Problem: find the pressure for which the calculated mean nearest-neighbour distance of TiFe (CsCl type) lies within 0.0020 Å of 2.5489 Å. Method: PBE, in GPAW. Only the following settings are available for runs: 0, 2, 4 and 8 GPa.

Starting at 0 GPa, we find 2.5616 Å.

Because pressure usually brings the atoms closer together, a result that is too high points toward 2 GPa. Running at 2 GPa, we obtain 2.5529 Å.

The change was in the right direction but too small. Going further, to 8 GPa, we find 2.5291 Å.

Since the target falls between the values at 2 GPa and 8 GPa, the next run is at 4 GPa, in between. The result is 2.5447 Å.

The available settings 2 GPa and 4 GPa are neighbours, and the target of 2.5489 Å lies between their results, yet neither result is within the tolerance. The closest of the two is 2 GPa, with 2.5529 Å. A straight line between the two results reaches the target at about 3.0 GPa.